**Reaching a target lattice parameter a in Mo (bcc) by adjusting the share of Mo replaced by In**

We seek the share of Mo replaced by In at which Mo (bcc) has a lattice parameter a of 3.183 Å, to within 0.007 Å. The answer comes from PBE calculations run in the unnamed plane-wave code. Runs can be carried out at 0, 12.5, 50, 87.5 and 100 %, and at no other setting.

A first run at 50 % gives 3.314 Å. The value so far exceeds the target. To find the direction, a second run is made at 0 %, which gives 3.160 Å.

A straight line through the last two runs reaches the target at about 7 %. The nearest available setting is 12.5 %, which gives 3.196 Å. The neighbouring settings 0 % and 12.5 % bracket the target of 3.183 Å. Neither result lies within the tolerance. The closer of the two is 12.5 %, with 3.196 Å. A straight line between the two results reaches the target at about 8 %.